SiGe3Sn2 (P3m1): finding the biaxial strain in the (0001) plane that gives the wanted in-plane stress

For SiGe3Sn2 (P3m1), which biaxial strain in the (0001) plane gives an in-plane stress of 1.5 GPa? A result within 0.2 GPa counts. We find out with GFN1-xTB in tblite 0.8.0. Keep the available settings in mind. They are -1.5, -0.75, +0.75 and +1.5 %, and nothing in between.

At -1.5 %, the first run gives -1.8 GPa.

With the value too low, we look to what we know: more stretching needs more tensile stress. This points to +0.75 %, which gives 0.9 GPa.

Using a straight line through the last two runs, we expect the target near +1.25 %. The closest setting is +1.5 %, and it gives 1.5 GPa.

This is close enough to the target of 1.5 GPa, and we stop after three runs.